The task is to identify which of 11 crystals of space group P3m1 has a minimum optical phonon frequency within 3.0 cm⁻¹ of 71.6 cm⁻¹, calculating the minimum optical phonon frequency with AM05 in SIESTA 5.4.2 for one candidate at a time.

The candidates and their bulk moduli, as obtained in earlier calculations, are as follows.

| candidate | bulk modulus (GPa) |
|---|---|
| ZnSiN2 | 177.8 |
| AlGaInAs3 | 63.2 |
| TiHgN2 | 135.8 |
| MgHg2Te3 | 37.6 |
| GaIn2Sb3 | 43.1 |
| Hg4Se3S | 53.3 |
| Zn6Se5S | 71.8 |
| Zn2HgS3 | 65.4 |
| AlGaInSb3 | 47.0 |
| WMoN2 | 302.9 |
| CdCuS2 | 66.2 |

For crystals of space group P3m1, earlier results indicate that the minimum optical phonon frequency is mostly higher where the bulk modulus is higher. The choice of candidates follows this trend.

For WMoN2, the first candidate, the minimum optical phonon frequency comes out at 91.0 cm⁻¹. Since the value is above the target, the next candidate has a lower bulk modulus: ZnSiN2 at 177.8 GPa, giving 165.1 cm⁻¹. Against expectation, ZnSiN2 moves the result away from the target. The bulk modulus is therefore not the only factor, and further candidates follow. To bring the value down, MgHg2Te3 is chosen for its lower bulk modulus of 37.6 GPa. It yields 20.8 cm⁻¹. A linear estimate from the last two results points to a bulk modulus near 87.0 GPa. The closest remaining candidate is Zn6Se5S, at 71.8 GPa, with 33.5 cm⁻¹. That is too low, so a crystal with a higher bulk modulus comes next: TiHgN2, with a bulk modulus of 135.8 GPa. It gives 69.5 cm⁻¹. This value matches the target of 71.6 cm⁻¹ within the tolerance, so the search ends with this crystal.